For MgO (rock salt), the lattice thermal conductivity at 300 K depends on the strain along [001] under uniaxial stress. We look for the setting that gives 48.19 W/(m K), within 0.80 W/(m K), using PET-MAD-S 1.6 in UPET 0.3.1. Runs can only be made at -1, 0, +1 and +2 %.

At 0 %, the starting point, the value comes out as 54.25 W/(m K). We are above the target so far. To learn which way to go, we calculate at +1 % as well, which gives 50.45 W/(m K). A straight line through the last two runs reaches the target at about +1.6 %. The nearest available setting is +2 %, which gives 46.50 W/(m K). The settings +1 % and +2 % are neighbours, and the target of 48.19 W/(m K) lies between their results. Neither result is within the tolerance, though. The closest is +2 %, with 46.50 W/(m K). A straight line between the two results reaches the target at about +1.6 %.